# Determination of the biaxial strain in the (0001) plane at which Sn2Sb2Te5 (R3m) attains a given mean nearest-neighbour distance

For Sn2Sb2Te5 (R3m), the mean nearest-neighbour distance depends on the biaxial strain in the (0001) plane. The aim is to find the setting that gives 3.005 Å within a tolerance of 0.002 Å, and r2SCAN+rVV10 calculations in VASP are used for this. Calculations can be carried out at the following settings only: -1, 0, +1 and +2 %.

At 0 %, the calculation yields 3.014 Å. It is known that stretching a crystal usually moves its atoms apart. With the current value too high, the setting is therefore moved to −1 %, and 3.004 Å is obtained. The required value, 3.005 Å, is reproduced within the tolerance, and the search is concluded. From interpolation between the runs, the setting for exactly 3.005 Å is estimated to be about −0.90 %.